Among 10 crystals of space group Pm, which one comes to a maximum atomic spin moment of 0.292 μB, within 0.060 μB? To find out, PBE calculations are run in Quantum ESPRESSO, one crystal at a time. From previous calculations, the densities of states near the Fermi level of the candidates are:

\begin{tabular}{lr}
\hline
candidate & DOS within 0.2 eV of the Fermi level (states/eV per atom) \\
\hline
Co3Ni3Pd2 & 1.26 \\
CoPtRu2Si4 & 0.36 \\
Fe3CoB4 & 0.69 \\
ZnCd2CuO4 & 0.42 \\
CoRu3Si4 & 0.63 \\
Sr2VSbO6 & 0.17 \\
CoNi2RuSi4 & 0.40 \\
LaYTi2O6 & 0.26 \\
TiAlGa2P4 & 0.42 \\
NaLiMn2S4 & 0.55 \\
\hline
\end{tabular}

To choose among the candidates, we use what earlier results show for crystals of space group Pm: a higher density of states near the Fermi level mostly comes with a larger maximum atomic spin moment.

1. First calculated: TiAlGa2P4, giving 0.372 μB.
2. Too high, so a lower density of states near the Fermi level is wanted next. CoNi2RuSi4, with 0.40 states/eV per atom, gives 0.258 μB.

Since this lies within the tolerance, the search ends with this crystal.